At which uniaxial strain along z does the band gap of Si (diamond) come to 0.79 eV, within 0.02 eV? To answer this, r2SCAN calculations are run in the unnamed code at several settings. Only the settings -3, -2.5, -2, -1.5, -1, -0.5 and 0 % can be computed.

The starting point is −3 %, and the result there is 0.38 eV. Because the first run was made at an extreme setting and came out too low, every remaining choice lies on one side of it. The workflow therefore moves to −2 %, and this run returns 0.51 eV.

A linear estimate from the last two results places the target near +0.15 %. The next run is therefore at 0 %, the closest setting available, and it gives 0.78 eV. This result is within the tolerance, so the search ends here.

For reference, the following table gives each run in sequence, as it was performed.

```
strain (%)  band gap (eV)
−3                   0.38
−2                   0.51
0                    0.78
```